Among 10 crystals that contain tantalum, the aim is a formation energy of -2.642 eV/atom (tolerance 0.080 eV/atom). Candidates are calculated one by one using PBE in the unnamed code.

Below, each candidate is given with its mean nearest-neighbour distance from prior calculations.

| candidate | mean nearest-neighbour distance (Å) |
|---|---|
| HfTa3C4 (Pm-3m) | 2.26 |
| Zr5Ta3Si8 (Pmm2) | 2.67 |
| TaO2 (Pbca) | 2.06 |
| Ta2VMoO8 (Cm) | 1.93 |
| Ta4AsP3 (C2) | 2.54 |
| Ta3Se2S2 (Cm) | 2.52 |
| TaNbAl2Pb4O12 (I4/mmm) | 2.11 |
| Ta2SbAsO8 (Pnn2) | 1.92 |
| TaNbAl2O8 (Cm) | 1.84 |
| TaWSi2 (P-6m2) | 2.57 |

Guided by earlier results for crystals that contain tantalum, in which the formation energy is mostly higher where the mean nearest-neighbour distance is larger, the search proceeds accordingly.

Starting with TaO2, we obtain a formation energy of -2.487 eV/atom. Since the value lies above the target, we choose Ta2SbAsO8, a crystal with a smaller mean nearest-neighbour distance (1.92 Å). It returns -2.170 eV/atom. The result for Ta2SbAsO8 moved away from the target, against the rule of thumb, so mean nearest-neighbour distance does not account for everything. To lower the result, the search moves to a smaller mean nearest-neighbour distance with TaNbAl2O8 (1.84 Å), which gives -2.657 eV/atom. After three runs, this crystal is identified as the one sought.